**Screening formation energies of crystals that contain niobium**

Goal: find, among 11 crystals that contain niobium, a crystal whose formation energy is -0.2979 eV/atom within 0.0700 eV/atom. Calculations use PBEsol in GPAW, one candidate at a time. Known volumes per atom of the candidates, taken from earlier calculations:

\begin{tabular}{lrr}
\hline
candidate & structure & volume per atom (Å³) \\
\hline
Ta10NbV & C2/m & 17.339 \\
TiNbWC3 & P3m1 & 10.363 \\
TaNbW2Te8 & Pm & 25.014 \\
TaNbBi2O8 & Pm & 13.909 \\
ZrNb3Si4 & Pm & 15.649 \\
NbBiO4 & Cmmm & 13.961 \\
Ti2Nb3Si3 & P6\_3/mcm & 15.316 \\
Nb2AuBiO6 & Pmm2 & 12.966 \\
Nb8C5 & R-3m & 13.027 \\
Nb3Ge & Cu3Au type & 16.625 \\
Zr2NbCN2 & I4mm & 11.576 \\
\hline
\end{tabular}

Among crystals that contain niobium, a larger volume per atom has mostly gone with a higher formation energy in earlier results, so the choice is made with that in mind.

Starting with TaNbBi2O8, the result is -2.0466 eV/atom. Below target, so the next pick is TaNbW2Te8, whose volume per atom, 25.014 Å³, is larger. Result: -0.2739 eV/atom. This is the crystal we were looking for, so the search stops here.